We sought, among 8 films with (11-20) faces that contain phosphorus, a crystal with an ionisation energy of 5.806 eV to within 0.020 eV. Candidates were calculated one after another with LDA using CP2K. The crystal structures had previously been relaxed with r2SCAN.

As a starting point, the table below lists the band gap of each candidate as obtained in earlier calculations.

| candidate | crystal structure | film | band gap (eV) |
|---|---|---|---|
| Ga5Sb2As2P(11-20) | R3m | 4.1 Å | 1.29 |
| GaAlP2(11-20) | P3m1 | 3.8 Å | 1.99 |
| Mg2PCl(11-20) | P-6m2 | 9.0 Å | 1.41 |
| AlGa2In2P5(11-20) | R3m | 4.0 Å | 1.88 |
| In3P2N(11-20) | P3m1 | 5.9 Å | 0.46 |
| AlGaAsP(11-20) | P3m1 | 3.9 Å | 1.91 |
| InBP2(11-20) | P3m1 | 3.6 Å | 0.84 |
| Al2InBP4(11-20) | P3m1 | 5.6 Å | 0.30 |

Among films with (11-20) faces that contain phosphorus, a larger band gap has mostly been found together with a higher ionisation energy in earlier results, and the selection of candidates was guided accordingly. For In3P2N(11-20), the first candidate, the calculation yields 5.218 eV. To raise the result, we selected a crystal with a larger band gap: Mg2PCl(11-20), at 1.41 eV. Its calculation yields 5.223 eV. As the result falls short of the target, we turned to a crystal with a larger band gap, namely GaAlP2(11-20) (1.99 eV), which yields 6.013 eV. A straight line through the two most recent results meets the target at a band gap near 1.84 eV. The nearest remaining candidate, AlGa2In2P5(11-20) with 1.88 eV, gives 5.814 eV. With the tolerance met, this crystal is identified as the one sought.